This search covers 12 crystals of space group P-6m2. It looks for an elastic constant C11 of 115.36 GPa, within 20.00 GPa. Each run is a PET-OMAD-S calculation in UPET for a single candidate.

Earlier calculations give the mean nearest-neighbour distance for every candidate. The table lists them.

| candidate | mean nearest-neighbour distance (Å) |
|---|---|
| TaVC2 | 2.116 |
| Al4SbPS3 | 2.449 |
| InCuPd2 | 2.619 |
| Zr3HfN4 | 2.259 |
| KSr2AsI2 | 3.277 |
| Zr4AlSn | 2.866 |
| Mg6GaSb | 3.070 |
| Al3Pt | 2.653 |
| Lu2Sc2Si3 | 2.614 |
| Al4As2S3 | 2.441 |
| TaW2N3 | 2.187 |
| InAg3Au3Sn | 2.907 |

Guide for the search: earlier results for crystals of space group P-6m2. In these, the elastic constant C11 is mostly lower where the mean nearest-neighbour distance is larger.

TaW2N3 is calculated first. It gives 549.22 GPa. The value lies above the target. So the next candidate should have a larger mean nearest-neighbour distance. Mg6GaSb is chosen, at 3.070 Å. Its result is 63.75 GPa. Linear estimate: mean nearest-neighbour distance of about 2.976 Å. Nearest remaining candidate: InAg3Au3Sn, at 2.907 Å. Result: 124.01 GPa. The condition is fulfilled by this crystal. No further candidates are examined.